Finding the biaxial strain in the (110) plane that gives Cd2TeS (P-4m2) a chosen minimum direct gap

Which biaxial strain in the (110) plane gives Cd2TeS (P-4m2) a minimum direct gap of 0.361 eV, within 0.004 eV? Runs with PBE in Quantum ESPRESSO settle it. Calculations can be done at 0, +0.5, +1 and +1.5 % and at no other setting.

At 0 % the result is 0.417 eV. Starting at the extreme setting left a value that is too high. Every remaining setting lies on one side. The next run uses +0.5 % and gives 0.391 eV.

By a straight line through the last two points, the target lies at about +1.08 %. +1 % is the nearest setting and gives 0.360 eV. That result is close enough to 0.361 eV. The search stops after three runs.